We sought the thickness of a film with (11-20) faces at which the minimum direct gap of ZnGeN2 (R3m) reaches 0.438 eV, within 0.030 eV, using PBEsol calculations in CP2K. Structural relaxation was carried out earlier with a separate method, PBE. The accessible settings are restricted to 4.8, 6.4, 8.1 and 9.7 Å.

The initial run at 6.4 Å resulted in 0.752 eV. The value was too high, but one run cannot show the direction. We therefore ran a second calculation at 8.1 Å and obtained 0.424 eV. This meets the tolerance. In total, the search required two runs.